## Screening crystals of space group I4_1md for a target formation energy

Among 10 crystals of space group I4_1md, we want one with a formation energy of -0.965 eV/atom, accepting a deviation of up to 0.080 eV/atom. The candidates are run one by one with SevenNet-l3i5 in SevenNet. Below are the values of volume per atom for all candidates, as obtained in earlier calculations.

<table>
<tr><th>candidate</th><th>volume per atom (Å³)</th></tr>
<tr><td>YAlGe</td><td>21.14</td></tr>
<tr><td>SiGeO4</td><td>8.82</td></tr>
<tr><td>SiCO4</td><td>9.77</td></tr>
<tr><td>LaAlGe</td><td>23.67</td></tr>
<tr><td>GeSnO4</td><td>11.22</td></tr>
<tr><td>TiSiO4</td><td>9.34</td></tr>
<tr><td>HfSiO4</td><td>10.39</td></tr>
<tr><td>InIrO4</td><td>12.21</td></tr>
<tr><td>NdAlGe</td><td>22.47</td></tr>
<tr><td>WMoN</td><td>12.20</td></tr>
</table>

Earlier results for crystals of space group I4_1md show that those with a larger volume per atom mostly have a higher formation energy. We use this to guide the choice of candidates.

For the first candidate, NdAlGe, the result is -0.700 eV/atom.

Too high. We therefore moved to a smaller volume per atom and took YAlGe, with 21.14 Å³. It yields -0.627 eV/atom.

The result for YAlGe moved away from the target, against the rule of thumb, so the volume per atom is not all that counts. Since the value is too high, we picked InIrO4, which has a smaller volume per atom of 12.21 Å³. The result is -0.983 eV/atom.

This crystal meets the target within the tolerance, so no further candidates were needed after three runs.